A crystal with the target density among crystals that contain germanium

The aim of this search is a density of 5.145 g/cm³ within 0.200 g/cm³ among 8 crystals that contain germanium. The density of each candidate was calculated individually with PBE in CP2K. The table below gives the known mean atomic mass for every candidate.

| candidate | structure | mean atomic mass (u) |
|---|---|---|
| GeSn3O8 | Cmmm | 46.40 |
| MgGeN2 | R3m | 31.24 |
| Y3Ge6N11 | P4bm | 42.83 |
| Hf5GeN8 | I-4 | 76.94 |
| SiGe9 | Imm2 | 68.18 |
| WSiGe | Cmcm | 94.85 |
| Si3GeSn | R3m | 55.12 |
| Ca2AuGe | Amm2 | 87.44 |

To choose among the candidates, I relied on earlier results for crystals that contain germanium: in these, the density is mostly higher where the mean atomic mass is higher.

The density of Hf5GeN8, the first candidate, is 9.832 g/cm³.

Since the result exceeds the target, the next candidate has a lower mean atomic mass. I took MgGeN2 (31.24 u) and obtained 4.132 g/cm³.

Linearly, the last two results suggest a mean atomic mass of roughly 39.36 u. The nearest remaining candidate, Y3Ge6N11 (42.83 u), gives 5.072 g/cm³.

This crystal is therefore the one I was looking for.